Matching a target mean nearest-neighbour distance in LaLuO3 (P3m1) through the strain along [0001] under uniaxial stress

To find the strain along [0001] under uniaxial stress at which the mean nearest-neighbour distance of LaLuO3 (P3m1) comes to 2.283 Å (within 0.001 Å), I ran r2SCAN calculations in VASP. Runs were only possible at -1, 0, +1 and +2 %, so the answer is limited to those points.

First try: 0 %, which gives 2.287 Å.

Here the physics helps: stretching a crystal usually moves its atoms apart. With the current value too high, the search moves to -1 %, giving 2.284 Å. Close enough: the result is within tolerance, and two runs were needed in total.